The task is to determine the share of Si replaced by Al that brings the lattice parameter c of NiSi (Pmmn) to 4.7565 Å within 0.0090 Å. All runs use PET-OMAD-S in UPET 0.3.1. Only the settings 0, 6.25, 12.5 and 25 % can be run.

A first calculation at 25 % returns 4.7748 Å. First run at an extreme setting: value too high. Remaining settings are all on one side. Next run: 6.25 %, result 4.7064 Å. The target lies between the results at 6.25 % and 25 %, so the next run is at 12.5 %, between the two. It gives 4.7319 Å. The results for the adjacent settings 12.5 % and 25 % enclose 4.7565 Å, yet each lies outside the tolerance. The closest result belongs to 25 % and amounts to 4.7748 Å. Joining the two results by a straight line gives an estimate of about 19.7 % for the target.

The table below lists every run described above, in order of execution.

| share replaced (%) | c (Å) |
|---|---|
| 25 | 4.7748 |
| 6.25 | 4.7064 |
| 12.5 | 4.7319 |